Question: which of 11 crystals that contain oxygen has an effective electron mass of 0.17 mₑ, within 0.04 mₑ? The effective electron mass is calculated with PBEsol in SIESTA, one candidate at a time.

Earlier calculations give the minimum direct gap of each candidate:

\begin{tabular}{lr}
\hline
candidate & minimum direct gap (eV) \\
\hline
NaCaHfNbO6 (F-43m) & 2.383 \\
GaPb2SbO6 (P4/mmm) & 0.517 \\
Mg2Zn2CdO5 (R3m) & 0.654 \\
HfGeO4 (Cmmm) & 1.318 \\
SrO2 (Cmcm) & 2.916 \\
Y2O3 (Ia-3) & 4.173 \\
LuScO3 (P2\_1/m) & 3.940 \\
LiBiO3 (R-3) & 1.028 \\
TiO2 (fluorite) & 1.810 \\
ScTaO4 (P-4m2) & 2.844 \\
SrCaHf2O6 (Fm-3m) & 3.610 \\
\hline
\end{tabular}

Earlier results for crystals that contain oxygen show a trend. Those with a larger minimum direct gap mostly have a larger effective electron mass. This guides the choice.

Start with NaCaHfNbO6. Result: 0.47 mₑ. Too high. Next comes a crystal with a smaller minimum direct gap, LiBiO3 (1.028 eV). Result: 0.31 mₑ. Since the result is too high, the next candidate has a smaller minimum direct gap. This is GaPb2SbO6, with 0.517 eV. Its result: 0.21 mₑ. The result is within the tolerance. The search ends with this crystal.